Among 12 films with (010) faces, one with an electron affinity of 3.594 eV is sought. The tolerance is 0.040 eV. Candidates are calculated one after another with HSE06 in VASP. The structures used here come from an earlier relaxation with PBEsol.

The following table gives the band gap of each candidate. The values come from earlier calculations.

| candidate | crystal structure | film | band gap (eV) |
|---|---|---|---|
| HfTiO4(010) | P2_1/m | 3.8 Å | 5.824 |
| SiO2(010) | Pna2_1 | 10.6 Å | 5.493 |
| Ga3SbAsP(010) | Imm2 | 8.1 Å | 1.298 |
| Ge2SnTe2Se(010) | Cm | 4.2 Å | 1.078 |
| SiSnSO3(010) | – | 9 Å, S at the surface | 2.178 |
| Al2BAs3(010) | – | 11 Å, As at the surface | 1.210 |
| Si2Ge3Sn(010) | Cm | 4.0 Å, H-capped | 2.753 |
| Ge3Sn2Te3Se2(010) | Cm | 8.3 Å | 0.999 |
| Pb3TeSe2(010) | P2_1/m | 6.6 Å | 0.902 |
| CrF2(010) | P2_1/c | 9.3 Å | 1.581 |
| Al2In2PN3(010) | Cm | 7.0 Å | 2.070 |
| SnPb4Se5(010) | R-3m | 8.6 Å | 1.312 |

For films with (010) faces, earlier results link band gap and electron affinity. A higher value of one mostly comes with a lower value of the other. The choice of candidates follows this.

A first calculation for SnPb4Se5(010) yields an electron affinity of 3.486 eV. The result is too low. So the search turns to a smaller band gap. The choice is Pb3TeSe2(010), at 0.902 eV. Its result is 3.921 eV. A linear estimate gives about 1.210 eV for the band gap. Among the remaining crystals, Al2BAs3(010) at 1.210 eV is nearest. It gives 3.840 eV. This is above the target. The next crystal is Ga3SbAsP(010), whose band gap of 1.298 eV is larger. It gives 3.746 eV. This search found no crystal that meets the target of 3.594 eV. After four runs, the expected band gap lies between 1.298 eV and 1.312 eV. None of the candidates not yet tried has a value there. The closest result came from SnPb4Se5(010), at 3.486 eV.